To find the biaxial strain in the (0001) plane giving Al2O3 (R-3c) a density of 3.88 g/cm³ (tolerance 0.01 g/cm³), a series of PET-MAD-S 1.6 calculations was run in UPET. Permitted settings for the runs: 0, +0.8, +1.6 and +2.4 %.

A first calculation at 0 % yields 3.98 g/cm³. The current result is too high. Since stretching a crystal usually lowers its density, the next run uses +1.6 %, on the side this indicates. It gives 3.88 g/cm³. The deviation from the target is within the tolerance, which ends the search.